This section seeks the biaxial strain in the (001) plane for which Ru2TeC (Pmn2_1) attains a strain normal to the plane of -2.1 %, allowing a deviation of 0.2 %. The strain normal to the plane is calculated with PBE using VASP. Runs were possible at -1.6, -0.8, +0.8 and +1.6 % only, and the discussion below is confined to these settings.

At -1.6 %, the initial calculation yields a value of 2.2 %. At +0.8 %, the calculation gives -1.1 %. This setting was selected because the preceding value was too high and because a crystal that is stretched in a plane usually gets thinner across it. The straight line defined by the last two results crosses the target at roughly +1.53 %. The run at +1.6 %, the nearest setting, gives -2.2 %. With this result, the target of -2.1 % is met within the tolerance, and the search concludes after three runs.